**Finding the biaxial strain in the (001) plane that gives TiSiGeO6 (P2) a chosen mean nearest-neighbour distance**

For TiSiGeO6 (P2), we look for the biaxial strain in the (001) plane that gives a mean nearest-neighbour distance of 1.6730 Å, to within 0.0004 Å. Each run is an r2SCAN calculation in VASP 6.6.1. Only the settings -3, -2, -1 and 0 % are open to calculation, and no values in between can be tried.

Our first calculation is made at −3 %. It gives 1.6675 Å. So far the value is too low. Physics gives a clear hint here: stretching a crystal usually moves its atoms apart. Following that hint, we move to −1 % and obtain 1.6731 Å. The search is finished, since this value is close enough to 1.6730 Å. It took two runs.